For SiC (zinc blende), we seek the biaxial strain in the (001) plane that yields a maximum zone-centre phonon frequency without LO shift of 771.12 cm⁻¹ to within 3.00 cm⁻¹, by means of PBEsol calculations in VASP. The search is restricted to the discrete settings 0, +1.5, +3 and +4.5 %.

A first run is performed at 0 % and gives 786.23 cm⁻¹. With the extreme setting yielding an excessive value in the first run, the remaining candidates all lie on a single side. The subsequent calculation at +1.5 % returns 770.44 cm⁻¹.

As this matches 771.12 cm⁻¹ within the tolerance, the procedure is complete after two runs. Interpolation between runs places the exact target of 771.12 cm⁻¹ at approximately +1.44 %.